The band gap of films that contain aluminium and the search for a target value

Among 11 films that contain aluminium, we look for one whose band gap comes to 3.179 eV, with a tolerance of 0.080 eV. We compute the band gap candidate by candidate, using PBE in the unnamed plane-wave code. Earlier calculations supply the mean nearest-neighbour distance for all candidates, and I list them here.

| candidate | crystal structure | film | mean nearest-neighbour distance (Å) |
|---|---|---|---|
| Ti2AlGa(110) | Pmmm | 6.9 Å | 2.763 |
| AlAs(110) | zinc blende | 4.1 Å | 2.411 |
| Li5Al4(11-20) | P-3m1 | 8.9 Å | 2.705 |
| Al2O3(11-20) | R-3c | 7.2 Å | 1.832 |
| AlGaIn3Sb3N2(010) | Cm | 4.0 Å | 2.192 |
| Al2Ga3AsP4(11-20) | R3m | 7.9 Å | 2.366 |
| MnAl2Ni(110) | P4/mmm | 5.9 Å | 2.486 |
| Al2AsP(110) | – | 8 Å, As at the surface | 2.374 |
| Al3AsN2(100) | Imm2 | 6.6 Å | 1.947 |
| YScAlInN4(010) | Cm | 7.0 Å | 1.983 |
| AlInSbAs(11-20) | P3m1 | 19.7 Å | 2.575 |

For films that contain aluminium, earlier results link a larger mean nearest-neighbour distance to a smaller band gap in most cases, and this guides the choice. The search opens with AlGaIn3Sb3N2(010), which gives 1.481 eV. The value falls short of the target. We therefore try Al2O3(11-20), which has a smaller mean nearest-neighbour distance of 1.832 Å, and obtain 3.198 eV. This matches 3.179 eV within the tolerance, so the search ends here after two runs.